**The ionisation energy of sheets that contain sulfur and the choice of a candidate**

Which of 12 sheets that contain sulfur has an ionisation energy of 6.51 eV, within 0.07 eV? The ionisation energy is calculated with HSE06@PBE in GPAW 26.7.0, one candidate at a time. The structures used were those relaxed previously with r2SCAN+D3(BJ), a separate method.

From earlier calculations, the candidates have the following values of band gap.

| candidate | form | band gap (eV) |
|---|---|---|
| ZrHf2Se5S | single layer | 1.503 |
| As2S3 | single layer | 3.179 |
| ZrHf2Se2S4 | 2 layers | 1.723 |
| Pt2SnSe4S2 | 2 layers | 1.929 |
| SnS2 | 2 layers | 2.383 |
| Mo2TeSe2S | 2 layers | 1.802 |
| InS | 2 layers | 2.178 |
| ZrHfSn2S8 | 2 layers | 2.194 |
| Bi2S2O | single layer | 1.284 |
| WS2 | 4 layers | 1.638 |
| PtSnS4 | 2 layers | 1.842 |
| GaS | parallel, S over Ga | 2.859 |

The choice is guided by earlier results for sheets that contain sulfur: in these, a larger band gap mostly accompanies a higher ionisation energy.

First, PtSnS4 is calculated, giving 6.64 eV. As the value is above the target, ZrHf2Se2S4 is tried next, having a smaller band gap (1.723 eV). It yields 6.46 eV. The crystal therefore meets the requirement, and the search stops after two runs.